Which of 16 zirconium vacancies has a defect formation energy of 3.817 eV, within 0.300 eV? Calculations with PBEsol in the unnamed code are run for one candidate at a time. The starting point is the outward shift of the neighbours of each candidate, taken from earlier calculations. The table lists them.

```json
[
  {"candidate": "Zr4CN3", "crystal structure": "C2/m", "defect": "Zr vacancy (next to 2 C and 4 N), cell of 31 atoms", "mean outward shift of neighbours (Å)": 0.091},
  {"candidate": "Zr3HfC4", "crystal structure": "Pm-3m", "defect": "Zr vacancy, cell of 31 atoms", "mean outward shift of neighbours (Å)": 0.093},
  {"candidate": "Zr3GeO8", "crystal structure": "Cmmm", "defect": "Zr vacancy (site 1 of 2), cell of 23 atoms", "mean outward shift of neighbours (Å)": 0.204},
  {"candidate": "ScZrAgS4", "crystal structure": "Imma", "defect": "Zr vacancy, cell of 27 atoms", "mean outward shift of neighbours (Å)": 0.034},
  {"candidate": "ZrN", "crystal structure": "I4/mmm", "defect": "Zr vacancy, +1.6% biaxial strain in the (001) plane, cell of 31 atoms", "mean outward shift of neighbours (Å)": 0.073},
  {"candidate": "ZrTaCu", "crystal structure": "I4mm", "defect": "Zr vacancy, cell of 26 atoms", "mean outward shift of neighbours (Å)": -0.061},
  {"candidate": "Zr2Ti3N5", "crystal structure": "R-3m", "defect": "Zr vacancy, cell of 39 atoms", "mean outward shift of neighbours (Å)": 0.051},
  {"candidate": "Zr3Hf2VN6", "crystal structure": "C2", "defect": "Zr vacancy (site 1 of 3), cell of 35 atoms", "mean outward shift of neighbours (Å)": 0.051},
  {"candidate": "ZrTiN", "crystal structure": "Cmmm", "defect": "Zr vacancy, cell of 23 atoms", "mean outward shift of neighbours (Å)": 0.033},
  {"candidate": "ZrHfCN", "crystal structure": "P4/mmm", "defect": "Zr vacancy, cell of 31 atoms", "mean outward shift of neighbours (Å)": 0.070},
  {"candidate": "ZrAs", "crystal structure": "P6_3/mmc", "defect": "Zr vacancy, cell of 31 atoms", "mean outward shift of neighbours (Å)": -0.095},
  {"candidate": "ZrTiH2", "crystal structure": "Pmmm", "defect": "Zr vacancy, cell of 31 atoms", "mean outward shift of neighbours (Å)": -0.214},
  {"candidate": "ZrTaC2", "crystal structure": "R-3m", "defect": "Zr vacancy, cell of 27 atoms", "mean outward shift of neighbours (Å)": 0.053},
  {"candidate": "Zr3InN2", "crystal structure": "P6_3/mmc", "defect": "Zr vacancy (3-fold site), cell of 35 atoms", "mean outward shift of neighbours (Å)": 0.071},
  {"candidate": "Zr3Hf2N5", "crystal structure": "C2/m", "defect": "Zr vacancy (site 1 of 2), cell of 29 atoms", "mean outward shift of neighbours (Å)": 0.076},
  {"candidate": "ZrRe2", "crystal structure": "P6_3/mmc", "defect": "Zr vacancy, cell of 35 atoms", "mean outward shift of neighbours (Å)": -0.041}
]
```

The choice among candidates rests on a trend seen earlier for zirconium vacancies. There, a higher defect formation energy mostly accompanies a larger outward shift of the neighbours.

The calculation begins with the Zr vacancy in ZrTiH2 and yields 2.456 eV. The result is below the target. Moving to a larger outward shift of the neighbours leads to the Zr vacancy in ZrAs, whose outward shift of the neighbours is -0.095 Å. The calculation gives 0.810 eV. The rule of thumb fails for the Zr vacancy in ZrAs, whose result lies further from the target. Other factors besides the outward shift of the neighbours must play a role. The search proceeds. Since the result is too low, a candidate with a larger outward shift of the neighbours is chosen. The Zr vacancy in ZrRe2 has an outward shift of the neighbours of -0.041 Å and gives 3.587 eV. This is the crystal that was looked for. No further candidate needs to be examined.